We search 10 crystals that contain hafnium for a formation energy of −3.32 eV/atom, within 0.09 eV/atom, using PBE+D3(BJ) calculations in VASP 6.6.1, one candidate after another. Before starting, look at the volume per atom of the candidates, which earlier calculations provide:

```
candidate	structure	volume per atom (Å³)
Hf2Ti2BrN4Cl3	Pm	18.4
HfMoS4	C2/m	18.8
ZrHfTiSe6	Cm	23.0
HfVS4	P2/m	18.8
HfPt2Te5Se	P3m1	25.4
HfTiF8	P2	14.7
HfO2	CdI2 type	13.9
ZrHfTaNbS8	P2/m	19.8
HfNbMo2S8	P-6m2	18.6
Hf4Te2Se3S3	Pm	24.9
```

For crystals that contain hafnium, the volume per atom and the formation energy mostly rise together in earlier results, with a larger volume per atom going with a higher formation energy. The choice below follows this.

Starting with ZrHfTaNbS8, the result is −1.38 eV/atom. The result is too high, so the search moves to a smaller volume per atom. For HfO2, with 13.9 Å³, the value is −3.36 eV/atom. This crystal matches the target of −3.32 eV/atom within the tolerance, so it is the one we were looking for.